The task is to determine the pressure that brings the density of Hf2TiVO8 (Pmm2) to 6.688 g/cm³ within 0.008 g/cm³. All runs use PBEsol in SIESTA. Runs are available only at the following settings: 0, 1.5, 3 and 4.5 GPa.

Run 1 at 0 GPa: 6.519 g/cm³. The current value is too low. Since pressure raises the density, the next run uses 3 GPa. It gives 6.630 g/cm³. The last two runs, joined by a straight line, give an estimate of about 4.6 GPa. The next run is at 4.5 GPa, the nearest setting available, and gives 6.684 g/cm³. This meets the target. Final setting: 4.5 GPa. Final value: 6.684 g/cm³. Runs used: three runs.

The following table records each run described above, in the order performed.

\begin{tabular}{lr}
\hline
pressure (GPa) & density (g/cm³) \\
\hline
0 & 6.519 \\
3 & 6.630 \\
4.5 & 6.684 \\
\hline
\end{tabular}